### Adjusting strain along [001] under uniaxial stress to reach a chosen band gap in AlInSbP (Pmm2)

The question is at which strain along [001] under uniaxial stress the band gap of AlInSbP (Pmm2) comes to 0.208 eV, within 0.007 eV. The runs use PBEsol in GPAW. The available settings are -1.2, 0, +1.2 and +2.4 %. No other setting can be run.

At 0 %, the first run gives 0.309 eV. The value so far is too high. A second run follows at +1.2 %, to see which way to go. Result: 0.261 eV. A linear estimate from the last two runs gives about +2.5 %. The run is made at +2.4 %, the nearest setting. Result: 0.211 eV. This lies within the tolerance. The search is complete after three runs.